**Al2CoCu (P4/mmm): finding the pressure that gives a target Fermi velocity**

At which pressure does the Fermi velocity of Al2CoCu (P4/mmm) come to 7.84 ×10⁵ m/s, within 0.01 ×10⁵ m/s? This is determined here by calculations with r2SCAN, carried out in VASP. Before these calculations, all structures were relaxed with PBE. Runs can be performed at 0, 2, 4 and 8 GPa, and at no settings in between.

The first run, at 0 GPa, gives 7.64 ×10⁵ m/s. The opening run sat at one end of the available settings, and the value it produced was too low. The remaining candidates all lie on one side, so 2 GPa comes next. Its result is 7.71 ×10⁵ m/s. A linear estimate from the last two results places the target near 5.7 GPa, so the next run is at 4 GPa, the closest available setting. It yields 7.76 ×10⁵ m/s. From the last two runs, a linear estimate puts the target at about 7.2 GPa. The closest setting available is 8 GPa, and there the result is 7.85 ×10⁵ m/s. That value is close enough to the target of 7.84 ×10⁵ m/s, and no further runs are needed.